This search varies the biaxial strain in the (001) plane for GaP (zinc blende). The target lattice thermal conductivity at 300 K is 112.85 W/(m K), within 0.40 W/(m K). Each run is a calculation with PBEsol in VASP 6.6.1. Calculations can be done at -2.25, -1.5, -0.75 and 0 % and at no other setting.

At 0 %, the first run gives 104.94 W/(m K). The first run used a setting at one end of the range. Its value was too low. Only settings on one side remain. The next run uses -0.75 %. It gives 110.35 W/(m K).

The step helped, but more is needed. At -1.5 %, the run gives 112.94 W/(m K). The target 112.85 W/(m K) is met within the tolerance. The search ends here. Interpolation between the runs puts exactly 112.85 W/(m K) at about -1.474 %.